The task is to find, among 10 crystals that contain arsenic, a crystal whose band gap is 0.864 eV within 0.030 eV. Calculations with PBE+D2 in Quantum ESPRESSO 7.5 treat one candidate after another. All structures were taken after a relaxation with PBE. The table below gives the known mean atomic mass of every candidate.

| candidate | mean atomic mass (u) |
|---|---|
| In5Sb2As3 (Cm) | 104 |
| In4Sb2AsP (Pm) | 101 |
| SrNi2As2 (I4/mmm) | 71 |
| ZnSiAs2 (I-42d) | 61 |
| Al4Sb3As (P3m1) | 69 |
| Al4Sb3As (Amm2) | 69 |
| CdSiAs2 (I-42d) | 73 |
| In2AsP (R3m) | 84 |
| Ga3In2Sb2As3 (Cm) | 91 |
| B3SbAs2 (Imm2) | 51 |

The choice of candidate follows a pattern seen earlier for crystals that contain arsenic. Where the mean atomic mass is higher, the band gap is mostly smaller.

First comes Al4Sb3As (P3m1), whose band gap is 0.237 eV. The last value is too low. A lower mean atomic mass points to B3SbAs2, at 51 u, which gives 0.854 eV. The search stops here, since this crystal meets the requirement. It took two runs.